## Adjustment of biaxial strain in the (110) plane to set the bulk modulus of GaInN2 (P-4m2)

The aim was to find the biaxial strain in the (110) plane at which the bulk modulus of GaInN2 (P-4m2) reached 152.3 GPa, within 1.0 GPa. This was answered with PBEsol calculations in Quantum ESPRESSO. Only the settings -2, -1, 0, +1 and +2 % were available for the runs.

At 0 %, the first run gave 158.1 GPa. The value was too high. With only one run, the direction was unknown, so a second run followed at -2 %, giving 170.0 GPa. The last two runs, joined by a straight line, met the target near +1.0 %. The next run used +1 %, as near as was available, and gave 152.7 GPa. With this the target was reached within the tolerance. The search took three runs in total.

All runs described above are listed below in the order in which they were made.

| strain (%) | bulk modulus (GPa) |
|---|---|
| 0 | 158.1 |
| -2 | 170.0 |
| 1 | 152.7 |